**Selecting crystals with the zinc-blende structure by volume per atom**

Among 10 crystals with the zinc-blende structure, one with a volume per atom of 25.409 Å³ within 0.800 Å³ is sought. TM calculations in VASP 6.6.1 treat one candidate at a time. Each candidate with its known mean atomic mass:

| candidate | mean atomic mass (u) |
|---|---|
| CdS | 72.2 |
| ZnTe | 96.5 |
| LiO | 11.5 |
| BN | 12.4 |
| InP | 72.9 |
| SiGe | 50.4 |
| ZnS | 48.7 |
| GaBi | 139.4 |
| MnTe | 91.3 |
| InN | 64.4 |

In earlier results for crystals with the zinc-blende structure, those whose mean atomic mass is higher mostly have a larger volume per atom. The selection follows this rule, restricted to crystals with the zinc-blende structure.

1. A first calculation for GaBi yields 31.469 Å³.
2. Above target, so a lower mean atomic mass is needed. ZnTe, at 96.5 u, gives 27.785 Å³.
3. The last two results, joined by a straight line, point to a mean atomic mass of about 68.8 u. Of the remaining crystals, CdS (72.2 u) is nearest, with 25.195 Å³.

The search stops here, since this crystal meets the target. Total: three runs.